## Finding the wanted ionisation energy among films with (11-20) faces

We search 14 films with (11-20) faces for an ionisation energy of 4.949 eV, with a tolerance of 0.050 eV. Candidates are calculated one by one using PBEsol in VASP 6.6.1. For each candidate the band gap is already known from previous calculations, as shown below.

| candidate | crystal structure | film | band gap (eV) |
|---|---|---|---|
| AlTlAsP(11-20) | P3m1 | 10.3 Å | 0.617 |
| GaBSb2(11-20) | R3m | 8.0 Å | 0.274 |
| Sn2PbTe2Se(11-20) | P3m1 | 8.8 Å | 0.602 |
| AlGaAsP(11-20) | P3m1 | 9.8 Å | 1.319 |
| CdTe(11-20) | wurtzite | 9.2 Å | 1.662 |
| Al2PN(11-20) | P3m1 | 3.5 Å | 2.604 |
| ZnCdTeSe(11-20) | R3m | 4.3 Å | 2.077 |
| AlP(11-20) | wurtzite | 7.7 Å | 1.798 |
| Zn2Cd2SeS3(11-20) | R3m | 8.0 Å | 1.814 |
| MgCdSe2(11-20) | R-3m | 7.9 Å | 0.553 |
| AlN(11-20) | wurtzite | 4.7 Å | 2.068 |
| AlIn4P5(11-20) | R3m | 4.1 Å | 1.810 |
| GaIn4Sb2P3(11-20) | R3m | 6.4 Å | 0.359 |
| ZnCdTe2(11-20) | R3m | 8.9 Å | 1.598 |

Within films with (11-20) faces, earlier results show that the ionisation energy is mostly higher when the band gap is larger. Candidates are chosen with this in mind.

The first candidate is GaBSb2(11-20). Its ionisation energy comes out as 4.671 eV.

The value is too low. AlTlAsP(11-20), with a larger band gap of 0.617 eV, comes next and gives 4.975 eV.

This crystal meets the target of 4.949 eV, and the search stops here.